**Searching films that contain strontium for a chosen electron affinity**

Calculations with HSE06@PBE in GPAW search 13 films that contain strontium for an electron affinity of 1.5 eV, within 0.1 eV, one candidate at a time. We take the geometries from an earlier relaxation with r2SCAN. Previous calculations fix the band gap of every candidate. The table below gathers these results.

| candidate | crystal structure | film | band gap (eV) |
|---|---|---|---|
| Sr2MgWO6(100) | I4/m | 5.5 Å | 4.61 |
| Sr3As4(010) | Fdd2 | 8.9 Å | 1.24 |
| SrAgSF(100) | P4/nmm | 8.1 Å | 1.92 |
| SrCaTe2(110) | P4/mmm | 16.2 Å | 2.62 |
| SrBi2O6(11-20) | P-31m | 5.6 Å | 2.47 |
| SrWO4(001) | I4_1/a | 8.9 Å | 6.24 |
| SrF2(110) | fluorite | 16.3 Å | 7.45 |
| SrSO3(010) | P2_1/m | 5.3 Å | 5.45 |
| Sr2SeS(110) | P4/mmm | 15.5 Å | 3.39 |
| SrCaZn4P4(010) | C2/m | 6.0 Å | 1.55 |
| SrCl2(110) | fluorite | 17.1 Å | 5.85 |
| Sr2HfSiO6(110) | Fm-3m | 5.5 Å | 3.04 |
| BaSrTe2(001) | – | 13 Å, Ba at the surface | 2.34 |

Earlier results indicate that, within films that contain strontium, the electron affinity is mostly smaller where the band gap is larger. This trend guides the selection.

For the first candidate, Sr2HfSiO6(110), the calculation gives 2.9 eV.

The value lies above the target, and SrSO3(010), with a larger band gap of 5.45 eV, comes next. The calculation yields 1.3 eV.

From the last two results, a linear estimate places the target at a band gap of about 5.15 eV. We choose Sr2MgWO6(100), whose band gap of 4.61 eV is nearest, and obtain 1.5 eV.

This crystal fits the target of 1.5 eV, and the search concludes after three runs in total.